The question addressed here is what pressure gives SnPbTeS (R3m) a change in volume per atom of -6.7 %, to within 0.4 %. Each step is a calculation with rev-vdW-DF2, carried out in Quantum ESPRESSO. The available settings are limited to 1.5, 3, 4.5 and 6 GPa.

Starting at 4.5 GPa, the value obtained is -7.6 %.

The result is under the target, but one run alone gives no direction. At 6 GPa, the value is -9.6 %.

The result moved further from the target. A run on the opposite side, at 3 GPa, gives -5.4 %.

Neither 3 GPa nor 4.5 GPa gives a result within the tolerance, although -6.7 % lies between them. Of the two, 4.5 GPa is nearer, with -7.6 %. A linear estimate between the two results puts the target at about 3.9 GPa.